Adjusting biaxial strain in the (11-20) plane to obtain a given volume per atom for TiCrC2 (R-3m)

I want to find the biaxial strain in the (11-20) plane at which TiCrC2 (R-3m) has a volume per atom of 9.13 Å³, within 0.02 Å³. For this, I run PBEsol calculations in VASP. My calculations are restricted to the settings -1.5, -0.75, 0, +0.75 and +1.5 %, so I cannot evaluate any value in between.

I start at 0 %. The result is 8.94 Å³. The last run left the value too low. Given that stretching a crystal usually gives it more volume, the next setting should be +1.5 %. With it I get 9.13 Å³. That meets the target of 9.13 Å³ within the tolerance, and the search ends after two runs.